We want to find the biaxial strain in the (0001) plane at which Ba2LaTaO6 (R-3) attains an in-plane stress of 4.304 GPa, to within 0.400 GPa. This is done with a series of calculations using PET-OMat-S in UPET. The calculations, however, can only be carried out at -2, -1, +1 and +2 %, and at no other settings.

At −1 %, the initial run gives a value of −1.980 GPa.
The result up to this point is too low. It is known that more stretching needs more tensile stress, so the setting has to be shifted accordingly, and with +1 % the calculation gives 2.098 GPa.
A linear estimate from the last two runs places the target at roughly +2.1 %, so the next run is at the nearest available setting, +2 %. It gives 4.155 GPa.
That is within the tolerance around the target of 4.304 GPa, which brings the search to an end.